## Setting the share of Cd replaced by Ca to match a wanted shear modulus for CdO (rock salt)

This search looks for the share of Cd replaced by Ca that brings the shear modulus of CdO (rock salt) to 49 GPa within 1 GPa, using UPET with PET-OMAD-S. The set of settings that can be run is fixed to 0, 25, 50, 75 and 100 %.

Running at 25 % first, we obtain 57 GPa. We are above the target, but one run does not give us a slope. At 50 %, the next run gives 64 GPa.

That moved away from the target. We go the other way, to 0 %, and get 49 GPa. The result falls within the tolerance, which completes the search.

For reference, here are all of the runs from this section in the order they were made.

| share replaced (%) | shear modulus (GPa) |
|---|---|
| 25 | 57 |
| 50 | 64 |
| 0 | 49 |